## Screening crystals that contain selenium for a wanted effective hole mass

Out of 10 crystals that contain selenium, which one has an effective hole mass of 1.14 mₑ, to within 0.04 mₑ? I calculated the candidates one by one with PBE+D3(BJ) in GPAW.

The table below lists the minimum direct gap of each candidate, as known from earlier calculations.

\begin{tabular}{lrr}
\hline
candidate & structure & minimum direct gap (eV) \\
\hline
Hf3Se2S4 & P3m1 & 1.3 \\
WMo2SeS5 & P3m1 & 1.5 \\
Ga5In3TeSe7 & Cm & 0.5 \\
Ga2TeSe & P-6m2 & 0.2 \\
ZrSn2Se5S & P3m1 & 0.8 \\
Mo2SeS3 & P3m1 & 1.3 \\
Sn3Se4S2 & P-1 & 0.9 \\
Al2SeS & R3m & 2.4 \\
SeF4 & P2\_12\_12\_1 & 4.1 \\
Sb4Te3Se3 & Pm & 0.5 \\
\hline
\end{tabular}

In crystals that contain selenium, the minimum direct gap and effective hole mass have tended to move together in earlier results: a larger minimum direct gap mostly means a larger effective hole mass. That guides the search. Starting with Ga2TeSe, the calculated effective hole mass is 0.14 mₑ. Since the result is too low, I moved to a crystal with a larger minimum direct gap, namely Al2SeS (2.4 eV), which gives 0.51 mₑ. That falls short, so the next candidate is SeF4, with a larger minimum direct gap of 4.1 eV. Its result is 1.44 mₑ. So the search stops here without a hit. From what we have computed and the rule we followed, the minimum direct gap of the wanted crystal should lie between 2.4 eV and 4.1 eV. None of the remaining untried candidates lies there, and the nearest value we found was 1.44 mₑ, for SeF4.